The question is which of 8 crystals that contain tin has a mean nearest-neighbour distance of 2.808 Å, to within 0.030 Å. The mean nearest-neighbour distance is calculated for one candidate at a time with PBEsol in the unnamed code.

The mean atomic mass of every candidate is already known and is listed below.

\begin{tabular}{lrr}
\hline
candidate & structure & mean atomic mass (u) \\
\hline
BeSnPb2Te4 & P2/m & 132 \\
Ge4Sn & I-4m2 & 82 \\
Si5SnC2 & Cm & 35 \\
AgPd2Sn & P-6m2 & 110 \\
Ge2Sn3C & Cm & 86 \\
Cd2Sn2Sb3P & C2 & 107 \\
Si4SnC5 & Cm & 29 \\
Au2PdSn3 & P-3m1 & 143 \\
\hline
\end{tabular}

For crystals that contain tin, earlier data show a larger mean nearest-neighbour distance mostly accompanying a higher mean atomic mass. That trend informs which candidate comes next. Starting with BeSnPb2Te4: 2.930 Å. Too high. Moving to a lower mean atomic mass, we try Cd2Sn2Sb3P (107 u), which gives 2.642 Å. Linear estimate from the last two results: a mean atomic mass of about 121 u. The closest remaining candidate is AgPd2Sn, at 110 u, which gives 2.680 Å. Left the search there after three runs. On present results and the search rule, the wanted mean atomic mass lies between 110 u and 132 u, but no candidate left untried comes within those bounds. The nearest miss was BeSnPb2Te4 at 2.930 Å.